I searched 10 crystals of space group C222 for a band gap of 7.928 eV, allowing 0.300 eV. The calculations were made with HSEsol in the unnamed code, one candidate after another. Before these calculations, the structures were relaxed with PBEsol.

The mean atomic mass is already known for every candidate and is listed below:

```
candidate  mean atomic mass (u)
Si2GeO6                   24.98
Si2CO6                    18.24
ZrHfMo2O8                 49.13
Si2SnO6                   30.10
TiSi2O6                   22.23
ZrSi2O6                   27.04
ZrHfNb2O8                 48.63
ZrHfGe2O8                 45.25
Mn2TeSe                   79.11
ZrHfSi2O8                 37.82
```

Among crystals of space group C222, a higher mean atomic mass has mostly gone together with a smaller band gap in earlier results, and this guided the search. The first candidate was ZrHfMo2O8, for which the band gap came out as 0.000 eV. The result being too low, the next candidate was Si2CO6, which has a lower mean atomic mass (18.24 u). It gave 7.774 eV. This crystal is therefore the one sought, found after two runs.